Picking a crystal by its band gap from among crystals of space group R3 that contain oxygen

I had 8 crystals of space group R3 that contain oxygen and wanted one with a band gap of 1.212 eV, give or take 0.200 eV. Using PBEsol+D3(BJ) in SIESTA, I calculated the band gap for one candidate after another.

I started from earlier calculations, which provide the volume per atom of every candidate, as listed below.

\begin{tabular}{lr}
\hline
candidate & volume per atom (Å³) \\
\hline
LiAgBi2O6 & 12.947 \\
LuAl3O6 & 9.418 \\
Al3GaO6 & 8.802 \\
Al3InO6 & 9.395 \\
Ga3InO6 & 10.421 \\
KLiBi2O6 & 13.700 \\
NaLiBi2O6 & 12.582 \\
GaIn3O6 & 11.936 \\
\hline
\end{tabular}

For crystals of space group R3 that contain oxygen, earlier results show a clear tendency: a larger volume per atom mostly comes with a smaller band gap. I let this guide the choice.

1. The search opens with Al3InO6, whose band gap turns out to be 3.556 eV.
2. Since the value is too high, I chose GaIn3O6, with a volume per atom of 11.936 Å³, which is larger. The result is 1.225 eV.

So this is the crystal the search was meant to find.